### Finding a crystal with a target band gap among crystals of three elements

Which of 13 crystals of three elements has a band gap of 4.4 eV, within 0.2 eV? We calculate the band gap for one candidate at a time, with PBEsol in GPAW. Before these calculations, the structures had been relaxed with a different method, PBE.

The mean atomic mass of every candidate is already known:

| candidate | structure | mean atomic mass (u) |
|---|---|---|
| MnSnSe3 | R3 | 82.11 |
| BaMoO4 | I4_1/a | 49.55 |
| Hg3SI | Pm-3m | 152.15 |
| MnCdS2 | C2/m | 57.87 |
| WSnTe8 | P422 | 132.33 |
| GeSn3O8 | I-42m | 46.40 |
| ScGaO3 | Cm | 32.54 |
| HfMnO3 | R-3 | 56.29 |
| Sc2Si2O7 | C2/m | 23.46 |
| Cd2AsBr | R-3m | 94.91 |
| CsV2P2 | I4/mmm | 59.35 |
| LiV2O4 | P2/m | 24.69 |
| CsNbO3 | R3m | 54.76 |

For crystals of three elements, earlier results suggest that the band gap is mostly smaller when the mean atomic mass is higher. We let this guide the search. First comes ScGaO3: 2.7 eV. Since the value is too low, the next candidate has a lower mean atomic mass: Sc2Si2O7 with 23.46 u, giving 4.3 eV. After two runs, Sc2Si2O7 reaches 4.3 eV, which meets the target of 4.4 eV.